Task: find the share of P replaced by As at which the volume per atom of GaIn5P6 (Pm) reached 26.85 Å³, within 0.20 Å³. Calculations were run with MACE-MPA-0+D3(BJ) in MACE. Runs were possible only at 0, 33.3, 50, 83.3 and 100 %.

First run at 83.3 %: 27.22 Å³. Too high. With only one point the direction was not known, so a second run followed at 50 %, giving 26.26 Å³. The search ended without a match. The target, 26.85 Å³, lay between the results for 50 % and 83.3 %, two neighbouring settings, yet both missed it by more than the tolerance. 83.3 % came closest at 27.22 Å³. Linear interpolation put the target at roughly 70 %.